Finding a crystal with a target minimum optical phonon frequency among crystals of space group I-4m2

To find which of 9 crystals of space group I-4m2 has a minimum optical phonon frequency of 42 cm⁻¹, within 3 cm⁻¹, we run SevenNet-l3i5+D3(BJ) calculations in SevenNet on one candidate at a time. Here is the bulk modulus of each candidate, as found in earlier calculations.

```
candidate   bulk modulus (GPa)
LuNbSi2O8                  225
SiGeSn2O8                  191
Hf2SiSnO8                  202
Ti2SiGeO8                  247
Mg7Se2S5                    57
Mg2CdHg2S5                  56
HfSi2SnO8                  212
ScTaO4                     178
Zn5TeSe2S2                  68
```

Earlier results show a rule for crystals of space group I-4m2: if the bulk modulus is higher, the minimum optical phonon frequency is mostly higher too. The choice follows this rule.

First comes SiGeSn2O8: 113 cm⁻¹.

That is too high, so the next crystal should have a lower bulk modulus: Mg2CdHg2S5, with 56 GPa. It gives 23 cm⁻¹.

The last two results give a linear estimate of about 84 GPa for the bulk modulus. Of the remaining crystals, Zn5TeSe2S2, at 68 GPa, is nearest, and it gives 40 cm⁻¹.

That is close enough to the target of 42 cm⁻¹, so this crystal is the answer.